Among 13 crystals of two elements, we search for one whose elastic constant C44 is 153.85 GPa within 6.00 GPa. The candidates are calculated one by one with r2SCAN+D3(BJ)-ATM, using the unnamed code. The candidates and their volume per atom, as known from earlier calculations, are these:

```
candidate          volume per atom (Å³)
MgTe (rock salt)                 25.876
GaSe (P6_3/mmc)                  24.772
SnO2 (rutile)                    12.025
IrO2 (rutile)                    10.568
InSe (R3m)                       29.752
ZnCl2 (R-3m)                     21.246
SnO (P4/nmm)                     17.365
Al2O3 (R-3c)                      8.446
InP (zinc blende)                25.482
MgCl2 (R-3m)                     22.272
GeO2 (rutile)                     9.259
RuSe2 (Pa-3)                     17.568
ZrN (rock salt)                  11.982
```

In crystals of two elements, as earlier results show, the elastic constant C44 mostly decreases as the volume per atom becomes larger. This served as our guide in the search. The search begins with MgTe. Its elastic constant C44 is 34.91 GPa. Since the value is too low, the next choice is IrO2, with a smaller volume per atom of 10.568 Å³. Its result is 116.74 GPa. To bring the value up, we take Al2O3, which has a smaller volume per atom (8.446 Å³). This gives 153.26 GPa. Since this crystal meets the target, we stop here.